The task is to find, among 12 crystals that contain tellurium, one with an effective electron mass of 0.286 mₑ to within 0.040 mₑ. I run PBEsol in CP2K for one candidate after another. Before these calculations, I relaxed the crystal structures with r2SCAN.

The band gap of each candidate is known from earlier calculations and is listed below.

<table>
<tr><th>candidate</th><th>band gap (eV)</th></tr>
<tr><td>Li2ZrTeO6 (R3)</td><td>3.054</td></tr>
<tr><td>WTeO6 (P4mm)</td><td>0.637</td></tr>
<tr><td>Hg2PbTe2Se (Cm)</td><td>0.347</td></tr>
<tr><td>KPTeH2O3 (Cm)</td><td>2.931</td></tr>
<tr><td>Zn2CdTe3 (Cmc2_1)</td><td>0.844</td></tr>
<tr><td>Cs2TeI4Cl2 (I4/mmm)</td><td>1.383</td></tr>
<tr><td>In4Te5S (Cm)</td><td>0.444</td></tr>
<tr><td>In4Te5O (Cm)</td><td>0.562</td></tr>
<tr><td>CdHg3Pb2Te4Se2 (Cm)</td><td>0.475</td></tr>
<tr><td>BaSrTe4O12 (Amm2)</td><td>1.882</td></tr>
<tr><td>LaTeF (P6_3mc)</td><td>1.392</td></tr>
<tr><td>Mg3Cd3Te5Se (P3m1)</td><td>0.626</td></tr>
</table>

For crystals that contain tellurium, earlier results link a larger band gap to a larger effective electron mass in most cases. I pick candidates with this in mind.

I start with CdHg3Pb2Te4Se2, which gives 0.182 mₑ. The result is below the target. Next is WTeO6, with a larger band gap of 0.637 eV, which gives 0.303 mₑ. This crystal meets the target, and I end the search.